Searching crystals that contain silicon for a given minimum direct gap

Among 16 crystals that contain silicon I want to find one with a minimum direct gap of 3.192 eV, within 0.200 eV. The minimum direct gap is computed with TASK in GPAW 26.7.0 for one candidate after another. The geometries used here come from an earlier relaxation with r2SCAN, which is a different method. I already know the mean atomic mass of all candidates. Here it is:

| candidate | mean atomic mass (u) |
|---|---|
| Hf2SiGeO8 (I-4m2) | 48.8 |
| SiGeO4 (Pnc2) | 27.5 |
| SiGeO4 (Cmmm) | 27.5 |
| MgSiO3 (Cm) | 20.1 |
| Si3GeO8 (Cmmm) | 23.7 |
| SiGeSn2O8 (Cmm2) | 38.8 |
| Ga2CdSiAs4 (I-42m) | 72.5 |
| SiGe (Pmna) | 50.4 |
| BaSi2 (P4_332) | 64.5 |
| Si3Ge4Sn (Amm2) | 61.7 |
| SiGe3O8 (Cmmm) | 31.2 |
| Zr2SiGeO8 (I-4m2) | 34.3 |
| Mg3ZnSi2O8 (R-3m) | 23.0 |
| SiC (zinc blende) | 20.0 |
| MgSiP2 (I-42d) | 28.6 |
| Cd2SiGeN4 (I-4) | 47.7 |

Earlier results for crystals that contain silicon show that those with a higher mean atomic mass mostly have a smaller minimum direct gap. I use this to guide my choice.

1. The first candidate is MgSiO3. It gives 3.404 eV.
2. Too high, then. I move to Si3GeO8, whose mean atomic mass is higher at 23.7 u, and get 5.850 eV.
3. With Si3GeO8 the value went the wrong way, contrary to the rule of thumb. Clearly the mean atomic mass does not decide everything, and the search continues. Since the value lies above the target, I choose a crystal with a higher mean atomic mass. This is Cd2SiGeN4 (47.7 u), which gives 2.584 eV.
4. Drawing a straight line through the two latest points, I expect the target at a mean atomic mass of about 43.2 u. I take SiGeSn2O8, at 38.8 u, the nearest one left, and obtain 3.165 eV.

The result lies within the tolerance of the target, which makes this the crystal I wanted.